Finding a crystal with the wanted formation energy among crystals that contain zirconium

Which of 13 crystals that contain zirconium has a formation energy of −2.7160 eV/atom, within 0.1000 eV/atom? We calculate the formation energy one candidate at a time with r2SCAN in the unnamed code.

The mean atomic mass of each candidate is known beforehand and is shown below.

```
candidate     structure  mean atomic mass (u)
ZrTiN2              R3m                    42
Na2La2Zr3O10     I4/mmm                    45
Zr5Se4             I4/m                    86
Zr4Se3S           Pm-3m                    79
Zr2SnPbO6          Pmm2                    60
Zr2Nb2CN           P4mm                    66
Zr3HfTi2N6           Cm                    53
ZrHf3WMoN6           R3                    83
ZrNi               Cmcm                    75
ZrCu               Cmcm                    77
MgZrInNi2          Cmmm                    70
Zr3HfO8            Pmm2                    48
Zr2N          CdI2 type                    65
```

Earlier results for crystals that contain zirconium show that those with a higher mean atomic mass mostly have a higher formation energy, which helps choose where to look next.

The first candidate is Zr3HfO8, and its formation energy comes out as −3.5399 eV/atom. Below the target. Zr2SnPbO6 has a higher mean atomic mass, 60 u, and gives −2.6578 eV/atom. That matches the target of −2.7160 eV/atom, and the search ends after two runs.